Target: an isotopically pure lattice thermal conductivity at 300 K of 84.91 W/(m K), within 3.00 W/(m K). The candidates are 15 crystals that contain oxygen. We run PBEsol calculations in Quantum ESPRESSO, one crystal after another. We already have Debye temperatures for all candidates from earlier calculations. They are listed below.

| candidate | structure | elastic Debye temperature (K) |
|---|---|---|
| CaZnC2O6 | R-3 | 512.6 |
| Si2N2O | Cmc2_1 | 829.5 |
| LiNbO2 | P6_3/mmc | 675.5 |
| SiO2 | I4_1/amd | 1029.1 |
| HfO2 | I4_1/amd | 335.9 |
| BeO | zinc blende | 1238.4 |
| Mg3ZnO4 | Pm-3m | 776.6 |
| Sr6GeO8 | Fm-3m | 445.9 |
| Li2O | antifluorite | 960.7 |
| LaCuO2 | R-3m | 284.8 |
| CuRhO2 | R-3m | 378.7 |
| LaScO3 | P-6m2 | 378.1 |
| KNbO3 | R3m | 450.4 |
| Ca6GeO8 | Fm-3m | 624.0 |
| MgZnO2 | P4/mmm | 665.0 |

The choice is guided by earlier results for crystals that contain oxygen. They show that a higher Debye temperature mostly comes with a higher isotopically pure lattice thermal conductivity at 300 K.

1. The first candidate is CaZnC2O6. Its isotopically pure lattice thermal conductivity at 300 K comes out as 3.90 W/(m K).
2. Below target. The next choice is Mg3ZnO4, with a higher Debye temperature of 776.6 K. Its result is 22.12 W/(m K).
3. Too low. We move to a higher Debye temperature and try Li2O (960.7 K). The result is 20.36 W/(m K).
4. The result for Li2O moved away from the target, against the rule of thumb. So the Debye temperature is not all that matters. Since the value is too low, we look for a higher Debye temperature. SiO2 has 1029.1 K. It gives 84.78 W/(m K).

This crystal matches the target within the tolerance. The search is done.